This section searches 12 crystals that contain tin for one with a band gap of 1.542 eV, within 0.060 eV, calculating one candidate at a time with PBE+D3 in GPAW. Geometries come from an earlier relaxation with r2SCAN+D3(BJ).

The following table lists the known mean atomic mass of every candidate.

| candidate | structure | mean atomic mass (u) |
|---|---|---|
| SnS2 | P6_3mc | 60.94 |
| ZnSn2O3 | Cmm2 | 58.47 |
| GeSn2Pb3P6 | P31m | 93.12 |
| ZnCuSn2O4 | P4mm | 53.79 |
| Hg2GeSnO5 | P3m1 | 74.72 |
| SnPbP2 | P3m1 | 96.96 |
| ZnSnO2 | P4mm | 54.02 |
| CdSnO2 | P4mm | 65.78 |
| MgSnO2 | P4mm | 43.75 |
| Ge2SnPb3P6 | P31m | 89.28 |
| SnCl4 | P2/c | 52.10 |
| MgSn5O6 | Cm | 59.49 |

Earlier results for crystals that contain tin show that those with a higher mean atomic mass mostly have a smaller band gap. This guides the choice of candidates.

For SnS2, the first candidate, the result is 1.286 eV. Since the result is too low, the next candidate has a lower mean atomic mass. ZnCuSn2O4, with 53.79 u, gives 0.000 eV. For ZnCuSn2O4, the value moved the wrong way despite the mean atomic mass, which shows that the mean atomic mass does not decide everything. The search continues from here. For MgSnO2, chosen for its lower mean atomic mass of 43.75 u after a result that was too low, the calculation gives 1.547 eV. Since the result falls within the tolerance of the target, this crystal is the answer and the search ends.